The density of ZrTiPb2O6 (P4mm) as a function of biaxial strain in the (110) plane

We look for the biaxial strain in the (110) plane that brings the density of ZrTiPb2O6 (P4mm) to 8.35 g/cm³, to within 0.02 g/cm³, calculating with PBEsol in Quantum ESPRESSO. Calculations were possible only at -3.6, -2.4, -1.2 and 0 %.

We start at 0 %, which gives 7.97 g/cm³. The value so far is too low. Since stretching a crystal usually lowers its density, the next setting should lie on the side that corrects this, so we try -2.4 %, which gives 8.22 g/cm³. Going by a straight line through the last two runs, the target lies at about -3.6 %. So the next run is at -3.6 %, the nearest possible setting, which gives 8.35 g/cm³. That is close enough to the target of 8.35 g/cm³, and the search stops after three runs.